## Density of states near the Fermi level of SnS2 (CdI2 type) as a function of share of Sn replaced by Nb

For SnS2 (CdI2 type), I searched for the share of Sn replaced by Nb that gives a density of states near the Fermi level of 0.362 states/eV per atom, within 0.010 states/eV per atom. The runs used LDA (VWN) in FLEUR. The crystal structures had been relaxed beforehand with r2SCAN+D3(BJ), a different method from the one used here. The runs are limited to 25, 50, 75 and 100 %.

I started at 100 %. That gives 0.537 states/eV per atom. My first run sat at the very end of the available settings. Its value came out too high. So the search can only move in one direction. I ran 75 % next. The result is 0.457 states/eV per atom. From the last two runs, a linear estimate gives about 45 %. The closest available choice is 50 %. The result there is 0.367 states/eV per atom. This is close enough to 0.362 states/eV per atom. The search ends after three runs.

Below are all the runs I just described, in the order they were made.

```
share replaced (%),DOS within 0.4 eV of the Fermi level (states/eV per atom)
100,0.537
75,0.457
50,0.367
```